**Search among crystals that contain iodine for a target formation energy**

This section records a search among 13 crystals that contain iodine for one with a formation energy of -1.02 eV/atom, within 0.04 eV/atom. Each candidate was calculated in turn with rVV10 in VASP.

Earlier calculations give the mean nearest-neighbour distance of all candidates, as listed below.

| candidate | structure | mean nearest-neighbour distance (Å) |
|---|---|---|
| GeSn3I8 | R-3m | 3.15 |
| ZnAl2P2I2 | R3m | 2.57 |
| H3CI | P2_1/c | 1.31 |
| ScPbAsI2 | P-6m2 | 3.02 |
| TiAlI6 | R3 | 2.81 |
| InPbAsI2 | P-6m2 | 3.02 |
| Ga2IN | P-6m2 | 2.47 |
| TiCrI6 | R3 | 2.79 |
| Al2IN | P-6m2 | 2.43 |
| Mn2PI | P3m1 | 2.42 |
| Tl2ICl | Amm2 | 3.17 |
| In2IN | P-6m2 | 2.63 |
| In2ICl | Amm2 | 3.05 |

For crystals that contain iodine, earlier results indicate that a larger mean nearest-neighbour distance mostly goes with a smaller value of formation energy, and I chose the candidates with this in mind.

A first run for InPbAsI2 gives -0.40 eV/atom. Too high, so I looked for a larger mean nearest-neighbour distance and took Tl2ICl (3.17 Å). The result is -0.98 eV/atom. I therefore take this crystal as the answer to the search, after two runs in total.